We search 10 crystals that contain caesium for a band gap of 0.880 eV, allowing a tolerance of 0.100 eV. Each candidate is treated individually with GPAW at the HSE06@PBE level. The geometries used here were obtained from an earlier relaxation with PBE. Known values of mean atomic mass for the candidates are given below.

| candidate | structure | mean atomic mass (u) |
|---|---|---|
| CsCaBr3 | P6_3/mmc | 83 |
| Cs3Ag2Cl5 | P4/mmm | 79 |
| Cs2CdAu4S4 | Ibam | 118 |
| Cs2LiLaCl6 | P4/mmm | 62 |
| Cs2Y2Cd2TeSe5 | Amm2 | 99 |
| Cs4Sb3As2P | Cm | 108 |
| Cs2LiInCl6 | Fm-3m | 60 |
| CsBe2BO3F2 | R32 | 28 |
| CsTlBi2O4 | C2 | 102 |
| CsNaCl2 | R-3m | 57 |

The choice of the next candidate is informed by earlier results for crystals that contain caesium, in which the band gap tends to be smaller where the mean atomic mass is higher.

We begin with Cs3Ag2Cl5, for which the band gap comes out as 3.750 eV. The value lies above the target. The next candidate, Cs4Sb3As2P, has a higher mean atomic mass of 108 u and gives 0.864 eV. This identifies the crystal sought, and no further candidates need to be examined.